At which share of Ge replaced by Si does the transverse speed of sound of Ge (diamond) come to 3.10 km/s, within 0.04 km/s? This was determined from PBEsol calculations performed in VASP 6.6.1. Runs are available at 0, 12.5, 50, 87.5 and 100 % and at no other settings.

The first calculation, at 100 %, gave 5.15 km/s. An extreme setting was used for the first run, and its value exceeded the target. The remaining candidates therefore all lay to one side of it. Moving to 50 % gave 3.82 km/s. A straight line through the last two points reaches the target at about 23 %. The nearest available setting is 12.5 %, which gave 3.21 km/s. From a linear estimate through the last two runs, the target should be reached at roughly 6 %. At 0 %, the closest accessible setting, the value was 3.03 km/s. No setting met the tolerance. The target of 3.10 km/s lies between the results for 0 % and 12.5 %, which are neighbouring settings, but neither result is close enough. The nearer of the two is 0 %, with 3.03 km/s, and linear interpolation between them places the target at about 5 %.